Finding the share of O replaced by N at which K2TaSbO6 (P4/mmm) reaches a given lattice parameter a

Consider K2TaSbO6 (P4/mmm). Calculations with MACE-MPA-0 in MACE 0.3.16 are used to find the share of O replaced by N at which its lattice parameter a equals 4.0520 Å, to within 0.0020 Å. Runs are available only at 0, 3.33, 8.33 and 16.67 %, and no intermediate settings may be used.

Starting at 0 %, we find 4.0378 Å. With the first setting taken from one end of the range, the value it gives is too low, and so the search can only continue in one direction. Moving on to 8.33 %, we obtain 4.0510 Å. Since this is close enough to the target of 4.0520 Å, no further runs are needed.